The goal is a band gap of 2.513 eV, within 0.005 eV, for Al2GaPN2 (P2_1), and the setting we vary is the strain along [100] under uniaxial stress. All runs use PBE in VASP. The settings open to us are 0, +1, +2 and +3 %, and no runs are possible in between.

Starting from +1 %, the result is 2.549 eV. That is above the target. To see which way the value moves, we also ran at +2 % and obtained 2.514 eV. The result is within the tolerance, which completes the search after two runs.